Finding the biaxial strain in the (0001) plane at which ZnS (P6_3mc) reaches a target volume per atom

To locate the biaxial strain in the (0001) plane at which ZnS (P6_3mc) attains a volume per atom of 20.02 Å³ within 0.04 Å³, we performed r2SCAN calculations in VASP 6.6.1 at several settings. Within the present set of calculations, the setting can take only the values -1.6, -0.8, 0, +0.8 and +1.6 %, and values in between are not accessible.

The first run, at 0 %, gives 19.55 Å³. As the current result is too low and stretching a crystal usually gives it more volume, the search continues on the side this indicates, with +1.6 %. That run gives 20.00 Å³. Since this falls inside the tolerance, the search ends, after two runs in total.